The search covers 11 crystals that contain cobalt, with a formation energy of -0.565 eV/atom, within 0.020 eV/atom, as the aim. One candidate at a time is calculated with PBE in GPAW. Earlier calculations give the mean nearest-neighbour distance of each candidate, as listed in the table below.

<table>
<tr><th>candidate</th><th>structure</th><th>mean nearest-neighbour distance (Å)</th></tr>
<tr><td>FeCoNi2</td><td>Pmm2</td><td>2.49</td></tr>
<tr><td>NbMnAlCo</td><td>F-43m</td><td>2.58</td></tr>
<tr><td>LaMnCo</td><td>Imma</td><td>2.73</td></tr>
<tr><td>CoNiPdPt</td><td>P4mm</td><td>2.65</td></tr>
<tr><td>AlCo2Ru</td><td>Heusler</td><td>2.54</td></tr>
<tr><td>ZrCoRuSi2</td><td>I-4m2</td><td>2.45</td></tr>
<tr><td>ZrCo3B2</td><td>P6/mmm</td><td>2.19</td></tr>
<tr><td>YCo6Ge6</td><td>P6/mmm</td><td>2.47</td></tr>
<tr><td>Co3NiSi8</td><td>Pm-3m</td><td>2.33</td></tr>
<tr><td>FeCo2Ni</td><td>P4mm</td><td>2.48</td></tr>
<tr><td>AlCoCu2</td><td>P2/m</td><td>2.48</td></tr>
</table>

In crystals that contain cobalt, as earlier results show, the formation energy mostly rises with the mean nearest-neighbour distance, being higher where the mean nearest-neighbour distance is larger, and the choice follows this. The first candidate is Co3NiSi8, with a formation energy of -0.451 eV/atom. Too high. Moving to a smaller mean nearest-neighbour distance, the next candidate is ZrCo3B2 (2.19 Å), which gives -0.571 eV/atom. This crystal is therefore the one sought, found after two runs.